To find which of 13 crystals that contain titanium came to an elastic constant C13 of 152.35 GPa, within 4.00 GPa, candidates were calculated singly in UPET 0.3.1 with PET-MAD-S 1.6.

Earlier calculations had given the volume per atom for each candidate, listed in the table below.

| candidate | volume per atom (Å³) |
|---|---|
| TiNbSi2 (P-6m2) | 15.47 |
| TiTaNbAl5 (P4/mmm) | 16.38 |
| TiTl2CdTe4 (I-42m) | 32.77 |
| HfTiN2 (P-6m2) | 10.52 |
| TiNbB2 (P4/mmm) | 12.02 |
| Ti3Al11W2 (P4mm) | 15.33 |
| TiNbAlC (P-6m2) | 14.11 |
| Ti4InGeC2 (P-6m2) | 14.16 |
| Ti4MoC5 (R-3m) | 10.23 |
| Ti2NbN3 (P-3m1) | 9.93 |
| Ti6CN5 (P-3m1) | 9.67 |
| TiAl2Cu (P4/mmm) | 14.38 |
| TiNbSiC (R3m) | 13.46 |

For crystals that contain titanium, earlier results indicated that the elastic constant C13 was mostly lower where the volume per atom was larger. This rule guided the search. The calculation for HfTiN2, the starting candidate, gave 76.00 GPa. The value lay below the target, so Ti6CN5, with a smaller volume per atom (9.67 Å³), followed. It gave 163.66 GPa. A candidate with a larger volume per atom was needed because the result was too high. Ti4MoC5, with 10.23 Å³, gave 149.59 GPa. This was the crystal sought, and the search ended after three runs.